We searched for the strain along [11-20] under uniaxial stress that brought the volume per atom of CrSb (NiAs type) to 20.567 Å³, within 0.008 Å³, using PET-OMat-S calculations in UPET. Runs could be carried out only at -1, 0, +1 and +2 %.

We started at 0 %, which gave 20.511 Å³. Because stretching a crystal usually gives it more volume, a value that was too low pointed towards +2 %. The run at +2 % gave 20.626 Å³. A linear estimate from the last two runs put the target at about +1.0 %, so we ran at +1 %, the closest setting available. It gave 20.566 Å³. This met the requirement, and no further runs were made.